I want to find which of the 12 crystals that contain aluminium reaches a formation energy of -0.59 eV/atom, within 0.10 eV/atom. To answer this I calculate one candidate at a time with SevenNet-l3i5 in SevenNet.

From earlier calculations I already have the mean nearest-neighbour distance of every candidate. They are listed here.

```
candidate    structure  mean nearest-neighbour distance (Å)
MgAlHC          P4/mmm                                2.087
AlGaCu2O4         P2/c                                1.898
Al3Cu             R-3m                                2.664
AlIr7           I4/mmm                                2.713
SrZrAl2O6       P4/mmm                                2.000
BaAl4Si3        P4/mmm                                2.683
LaSc2AlO6         P3m1                                2.142
Al10GaInN12       C2/m                                2.002
AlIn3As3P         Amm2                                2.539
Hf8AlGa3          P422                                2.787
LaAl2BiO6     P4_2/mcm                                2.036
Al3As2P           Imm2                                2.412
```

Among crystals that contain aluminium, a larger mean nearest-neighbour distance has mostly gone with a higher formation energy in earlier results, so I chose the next candidate on that basis. For Al3Cu, the first candidate, I get -0.06 eV/atom. Since the result is above the target, I picked a crystal with a smaller mean nearest-neighbour distance: AlIn3As3P, at 2.539 Å. It gives -0.30 eV/atom. A linear estimate from the last two results points to a mean nearest-neighbour distance near 2.388 Å. The closest remaining crystal is Al3As2P, at 2.412 Å, which gives -0.55 eV/atom. That is within tolerance of the target, so this is the crystal the search was for.